**Searching crystals that contain palladium for a target transverse speed of sound**

This section describes a search over 10 crystals that contain palladium. The target is a transverse speed of sound of 1.81 km/s, with a tolerance of 0.03 km/s, and each transverse speed of sound is computed with EAM in LAMMPS, one candidate at a time. The table below gives the volume per atom for each candidate, taken from earlier calculations.

| candidate | volume per atom (Å³) |
|---|---|
| CoNi12PdPt2 (Fmm2) | 11.43 |
| Fe3Co3Ni3Pd2Pt (Pm) | 12.10 |
| FePd (P4/mmm) | 13.13 |
| Fe12PdPt3 (I4/mmm) | 12.10 |
| CoPd3 (Cu3Au type) | 13.96 |
| CoPd2Pt (Cm) | 13.84 |
| Ni3Pd (I4/mmm) | 12.02 |
| AgAu3Pd2 (C2/m) | 16.12 |
| Ni3Pd (P4/mmm) | 12.01 |
| Pd5Pt3 (I4/mmm) | 14.67 |

In crystals that contain palladium, as earlier results show, the transverse speed of sound mostly decreases as the volume per atom becomes larger. This served as our guide in the search. First we calculate FePd and obtain 2.35 km/s. Too high, so we move to a larger volume per atom. The candidate Pd5Pt3 has 14.67 Å³ and gives 2.00 km/s. To bring the value down, we take AgAu3Pd2, which has a larger volume per atom (16.12 Å³). This gives 1.52 km/s. The search is stopped at this point. Taken together, the results and the search rule place the volume per atom of the wanted crystal between 14.67 Å³ and 16.12 Å³, with 1.81 km/s as the aim. No untried candidate has a volume per atom inside that interval. The nearest value we obtained was 2.00 km/s, for Pd5Pt3.